Question: what biaxial strain in the (001) plane gives ZrHf6N7 (C2/m) a density of 12.74 g/cm³, within 0.02 g/cm³? The runs below use PET-OMat-S as implemented in UPET 0.3.1. The settings I can compute are limited to 0, +0.8, +1.6 and +2.4 %.

Run one, at +0.8 %: 12.62 g/cm³. My current result is too low, and stretching a crystal usually lowers its density. I therefore chose 0 % and obtained 12.75 g/cm³. This result lies within the tolerance of the target, and I stop after two runs. Between the runs, an interpolation puts the exact value of 12.74 g/cm³ at about +0.062 %.